Which of 9 crystals that contain tantalum has a minimum direct gap of 5.9 eV, within 0.1 eV? Candidates are calculated one by one, using HSE06@PBE in GPAW 26.7.0. Relaxed structures from PBEsol served as the starting point for these calculations.

Known values of mean atomic mass for the candidates are as follows.

| candidate | mean atomic mass (u) |
|---|---|
| K3TaNb2O9 (P4mm) | 41.87 |
| Ba2TaBiO6 (R-3) | 76.06 |
| TaAlO4 (P-42_1m) | 45.32 |
| TaGaO4 (I4_1/amd) | 52.44 |
| La2YTaO7 (Cmmm) | 59.97 |
| TaNbAg2O6 (R3) | 58.56 |
| Na2TaNbO6 (Amm2) | 41.58 |
| LiTaF6 (R-3) | 37.73 |
| YTaGe2O6 (P4/mmm) | 51.11 |

For crystals that contain tantalum, previous results indicate that the minimum direct gap is mostly smaller where the mean atomic mass is higher. The choice of the next candidate follows this trend.

1. We began with K3TaNb2O9, which gives 4.2 eV.
2. The value falls short of the target. We therefore moved to LiTaF6, whose mean atomic mass is lower at 37.73 u, and obtained 8.9 eV.
3. The last two results, joined by a straight line, point to a mean atomic mass of about 40.37 u. Na2TaNbO6, with 41.58 u, is the closest remaining candidate and gives 5.8 eV.

The result lies within tolerance of the target of 5.9 eV, so the search closes with this crystal.